The task is to find the pressure at which LaInN2 (P4/mmm) has a density of 7.8 g/cm³, allowing a deviation of 0.1 g/cm³. To do so, we perform calculations with PET-OMat-S in UPET. It should be kept in mind that runs are possible at 0, 3, 6 and 12 GPa and at no other settings.

At 0 GPa, the calculated value is 7.2 g/cm³.

Our result is too low, and we use what is known to decide the next step. As pressure raises the density, the appropriate setting is 6 GPa. With it we obtain 7.5 g/cm³.

A linear estimate from the last two runs places the target near 12.0 GPa. The closest setting we can use is 12 GPa, and there the result is 7.8 g/cm³.

With this result the target is met within the tolerance. In total the search required three runs.

Each run mentioned in this section appears in the table below, in chronological order.

<table>
<tr><th>pressure (GPa)</th><th>density (g/cm³)</th></tr>
<tr><td>0</td><td>7.2</td></tr>
<tr><td>6</td><td>7.5</td></tr>
<tr><td>12</td><td>7.8</td></tr>
</table>